The task is to find, among 16 crystals of space group P1, one with a volume per atom of 10.9 Å³, to within 0.6 Å³. Each candidate needs its own PBEsol calculation in VASP 6.6.1. For each candidate you already know the mean atomic mass, as listed here.

```
candidate      mean atomic mass (u)
Al2GaInSe6                    71.23
MnReSb8                      121.52
AlGa2As2P                     57.87
Hg2GeSnBi3P                  156.30
Ga6Sb2As3P                    76.47
Si3GeAs4O2                    48.86
Al3InB2N6                     25.12
ScAlGa2O6                     30.74
Ag4SiGeS6                     60.38
ZrTi3O8                       30.23
TiGe2S2O4                     35.69
AlIn3AsP3                     67.41
K3Ba2NaSn2O8                  48.77
AlGaInAs3                     72.72
AlGa3InBP6                    45.64
Mg3ZnSi2Ge2N8                 28.24
```

For crystals of space group P1, previous calculations show that mean atomic mass and volume per atom mostly rise together. A higher mean atomic mass thus points to a larger volume per atom, and we choose accordingly. AlGaInAs3 comes first, with a volume per atom of 24.4 Å³. Since the value exceeds the target, Al3InB2N6 comes next, with a lower mean atomic mass of 25.12 u. It gives 9.3 Å³. A straight line through the two latest results reaches the target at a mean atomic mass of about 30.16 u. The best match left is ZrTi3O8 (30.23 u), and it yields 10.2 Å³. Since the value falls short of the target, TiGe2S2O4 comes next, with a higher mean atomic mass of 35.69 u. It gives 17.6 Å³. Too high, so you choose ScAlGa2O6, whose mean atomic mass is lower at 30.74 u. The calculation gives 10.8 Å³. The value is close enough to 10.9 Å³, so this crystal is the answer.